For La2O3 (P-3m1), the question is which strain along [0001] under uniaxial stress gives an isotopically pure lattice thermal conductivity at 300 K of 4.7 W/(m K), within 0.1 W/(m K). Calculations with PBEsol, run in Quantum ESPRESSO, are used to answer it. The data set covers the settings -3.6, -2.4, -1.2 and 0 % and no others.

We begin at 0 %, where the calculation gives 3.9 W/(m K). Run one used an extreme setting and fell short of the target. With only one direction left to try, -1.2 % came next and gave 4.3 W/(m K). A straight line through the last two runs reaches the target at about -2.4 %. The nearest available setting is -2.4 %, which gives 4.7 W/(m K). This is within the tolerance, so the search ends here.